## Finding the strain along [001] under uniaxial stress that gives HfSnO4 (Cmmm) a target minimum direct gap

Calculations with PBEsol in GPAW 26.7.0 are used to find out at which strain along [001] under uniaxial stress the minimum direct gap of HfSnO4 (Cmmm) equals 2.06 eV, to within 0.01 eV. The crystal structures used here were relaxed beforehand with PBE. Only the settings -1, -0.5, 0, +0.5 and +1 % can be computed.

The search starts at 0 %, where the result is 2.08 eV. The value is too high. Since one run alone does not tell which direction lowers it, a second run follows at +1 %, giving 2.03 eV.

From the last two runs, a linear estimate puts the target at about +0.40 %. The run is made at +0.5 %, the nearest available setting, and gives 2.06 eV. The search is complete after three runs, because this value is within the tolerance.